The question addressed here is at which biaxial strain in the (001) plane the density of ZnS (zinc blende) reaches 4.17 g/cm³, within 0.01 g/cm³, and calculations with LAMMPS at the Stillinger-Weber level are used to answer it. It should be kept in mind that the available settings are limited to -3, -1.5, 0, +1.5 and +3 %.

Starting at 0 %, one obtains 4.10 g/cm³. The result so far was too low, and since stretching a crystal usually lowers its density, the next run used -3 %, which gave 4.17 g/cm³. This lies within the tolerance, and the search ended there.